The aim of this part of the work was to locate the biaxial strain in the (001) plane for which the minimum direct gap of CsHgF3 (cubic perovskite) equals 3.044 eV within a tolerance of 0.020 eV. The calculations were carried out with r2SCAN in Quantum ESPRESSO. The structures entering the calculations were taken from an earlier relaxation with PBEsol. Since runs are possible only at -1.2, 0, +1.2 and +2.4 %, the answer is restricted to these values.

The first calculation, at 0 %, gives 3.308 eV. This value is too high, and since a single run does not show in which direction to proceed, a second calculation was performed at +2.4 %, giving 3.042 eV. The result is thus within the tolerance, and the search concluded after two runs in total.